The task: among 12 crystals that contain cobalt, find one with a volume per atom of 12.93 Å³, give or take 0.10 Å³. Each candidate is calculated separately with MACE-MPA-0, using MACE. The table below gives the mean atomic mass of each candidate, which is known beforehand.

```
candidate,structure,mean atomic mass (u)
Mn2FeCo,F-43m,56.16
Co3Mo3SiGe2,P-6,70.89
CoB,Cmcm,34.87
Fe7Co,P2/m,56.23
CoPbSO,Cmcm,78.55
HfCo2Ge,P4/mmm,92.25
Nb3Co3SiGe2,P-6,69.87
Co4SiGe3,Cm,60.21
FeCo5,P-62m,58.42
Al2Co3Pt3,Fmmm,102.00
FeCo,R-3m,57.39
FeCoRuSi,F-43m,60.98
```

This trend holds for crystals that contain cobalt in earlier results: a higher mean atomic mass mostly comes with a larger volume per atom. It helps us decide which candidate to try.

Our first calculation is for CoB, and it gives a volume per atom of 7.87 Å³.

This is too low, so a crystal with a higher mean atomic mass is chosen next: Co3Mo3SiGe2, with a mean atomic mass of 70.89 u. It gives 12.97 Å³.

So this crystal is the one we were looking for.